**Finding the biaxial strain in the (010) plane that gives CdHgTeSe (Pmm2) a set density**

We sought the biaxial strain in the (010) plane at which the density of CdHgTeSe (Pmm2) reached 6.60 g/cm³ to within 0.01 g/cm³, using PET-MAD-S 1.6+D3(BJ) calculations in UPET. Only the settings 0, +1, +2 and +3 % were accessible to the calculations.

The first run, at 0 %, gave 6.81 g/cm³.
The result so far was too high. It is known that stretching a crystal usually lowers its density, so +2 % was chosen next and gave 6.67 g/cm³.
From a straight line through the last two points, the target lay at about +3.0 %. The run at +3 %, the nearest setting, gave 6.60 g/cm³.
The value was within the tolerance, which ended the search.

The runs described above are summarised below in chronological order.

```
strain (%)  density (g/cm³)
0                      6.81
2                      6.67
3                      6.60
```